We determine the biaxial strain in the (100) plane at which the density of Ti2NbAl5Co4 (Pm) reaches 5.92 g/cm³ within 0.01 g/cm³, using PBEsol calculations in the unnamed code. Calculations are available only at the following settings: -2.25, -1.5, -0.75 and 0 %.

An initial run at 0 % gives 5.78 g/cm³. The current value is too low. Since stretching a crystal usually lowers its density, the next run uses −1.5 % and gives 5.88 g/cm³. A linear fit to the two most recent results places the target near −2.10 %. At −2.25 %, the nearest setting available, the result is 5.92 g/cm³. This lies within the tolerance, and the search ends.